## Search among films that contain strontium for a crystal with a given ionisation energy

Aim: a crystal among 9 films that contain strontium with an ionisation energy of 5.9 eV, within 0.1 eV. Method: PBE in CP2K, one candidate at a time. All structures used here had first been relaxed with PBEsol. The table below lists the band gap of each candidate, taken from earlier calculations.

| candidate | crystal structure | film | band gap (eV) |
|---|---|---|---|
| SrAs2O6(11-20) | P-31m | 7.4 Å | 2.381 |
| BaSr2O3(10-10) | P-3m1 | 6.4 Å | 0.472 |
| SrCaPBr(110) | P4/mmm | 6.1 Å | 1.248 |
| BaSrTiO4(100) | I4mm | 9.8 Å | 1.727 |
| SrBrF(100) | P4/nmm | 10.5 Å | 4.319 |
| SrMgS2(001) | – | 10 Å, Sr at the surface | 2.155 |
| Sr2HfSnO6(100) | I4/m | 5.7 Å | 2.998 |
| Sr2CuO3(010) | Immm | 7.8 Å | 0.770 |
| BaSrI2F2(010) | P2_1/m | 9.1 Å | 4.245 |

Among films that contain strontium, a larger band gap has mostly gone with a higher ionisation energy in earlier results. I let this guide my choice. I begin with BaSrTiO4(100) and obtain an ionisation energy of 3.7 eV. The last value is too low. I continue with Sr2HfSnO6(100), whose band gap of 2.998 eV is larger, and get 5.4 eV. The value is below the target. I move to BaSrI2F2(010), whose band gap is larger (4.245 eV), and obtain 5.9 eV. This is the crystal sought. The search is complete.